## Finding a crystal with a set formation energy among crystals that contain tungsten

Using r2SCAN in VASP, we calculate the formation energy of 14 crystals that contain tungsten one by one until a value of -2.5192 eV/atom, within 0.1000 eV/atom, turns up.

We start from the mean nearest-neighbour distance of each candidate, known from earlier calculations:

```
candidate   structure  mean nearest-neighbour distance (Å)
WS3            P6/mmm                               2.3351
W4Si5Ge3           Cm                               2.6047
BaWMoO6          P312                               2.0325
Ta3W4Mo            Pm                               2.6393
HfWMo2N4         C2/m                               2.1828
TaNbWC3          P3m1                               2.2058
Ta3Nb4W2Mo       Amm2                               2.7715
Hf3WMo2N6       P-62m                               2.1763
TaWMo2N4         Amm2                               2.1782
TiTaCo9W         P3m1                               2.5039
WMo              Ama2                               2.5957
KSrNbWO6        F-43m                               2.1450
Hf3WO8          P-4m2                               2.0563
WMo3             Cmmm                               2.7331
```

Earlier results for crystals that contain tungsten point to a trend. A larger mean nearest-neighbour distance mostly comes with a higher formation energy, so we pick candidates accordingly.

The first candidate is Hf3WMo2N6, with a formation energy of -0.9974 eV/atom. The last value is too high. A smaller mean nearest-neighbour distance points to BaWMoO6, at 2.0325 Å, which gives -2.5043 eV/atom. The result is close enough to -2.5192 eV/atom, so we have found the crystal we were after.